**Which biaxial strain in the (010) plane puts the strain normal to the plane of Mn5Ir2Mo (Amm2) where I want it**

Question for this entry: at which biaxial strain in the (010) plane does the strain normal to the plane of Mn5Ir2Mo (Amm2) come to −0.7 % (within 0.1 %)? I answer it with MACE-MPA-0 runs in MACE 0.3.16. The settings open to me are -1.6, -0.8, +0.8 and +1.6 %, and nothing else.

I started at −1.6 % and got 1.2 %.

Result is too high. From physics, a crystal that is stretched in a plane usually gets thinner across it. Next I ran −0.8 %, and it gave 0.5 %.

The last two runs, joined by a straight line, point to about +0.57 %. The closest I can take is +0.8 %, which gives −0.4 %.

Drawing a straight line through the last two points puts the target near +1.33 %. At +1.6 %, the nearest available, the result is −0.8 %.

Good enough: the result is within tolerance, and I made four runs in total.